## Screening crystals of space group R-3 by minimum direct gap

Search among 13 crystals of space group R-3 for a minimum direct gap of 2.5 eV within 0.1 eV, calculating one candidate at a time with PBE in GPAW. The candidates, with mean atomic mass as already known:

| candidate | mean atomic mass (u) |
|---|---|
| ZrMoH2O6 | 28.5 |
| CdSnS3 | 65.5 |
| W3MoO12 | 52.5 |
| ZrHgB2O6 | 40.9 |
| MgZrB2O6 | 23.3 |
| CaTiO3 | 27.2 |
| Ba2TaSbS6 | 77.0 |
| CaSnBi2O6 | 67.3 |
| Ba2TaPS6 | 67.9 |
| ZnHgC2O6 | 38.6 |
| LiBiO3 | 52.8 |
| MgSnB2O6 | 26.1 |
| Cd4SiGeSn2O12 | 49.0 |

Among crystals of space group R-3, a higher mean atomic mass has mostly gone with a smaller minimum direct gap in earlier results. The choice follows this.

Run 1 is Cd4SiGeSn2O12, with minimum direct gap at 0.9 eV. The value lies below the target, and a candidate with a lower mean atomic mass is taken: CaTiO3 (27.2 u), which gives 3.7 eV. Linear estimate from the last two results: mean atomic mass about 36.5 u. Closest remaining is ZnHgC2O6, at 38.6 u, giving 2.5 eV. It is within tolerance, so this is the crystal sought.